The question here is at which biaxial strain in the (0001) plane the volume per atom of Hf3Ga2W3 (R32) reaches 18.09 Å³, within 0.01 Å³. I answer it with calculations using PBE in GPAW. Runs are possible only at the following settings: 0, +0.5, +1 and +1.5 %.

The run at 0 % comes out at 17.85 Å³.

So far the result is too low. It is known that stretching a crystal usually gives it more volume. That points to +1 % as the next setting, and it gives 18.01 Å³.

A straight line through the last two runs reaches the target at about +1.50 %. The nearest available setting is +1.5 %, which gives 18.09 Å³.

With 18.09 Å³ at +1.5 %, the target of 18.09 Å³ is met. The search used three runs.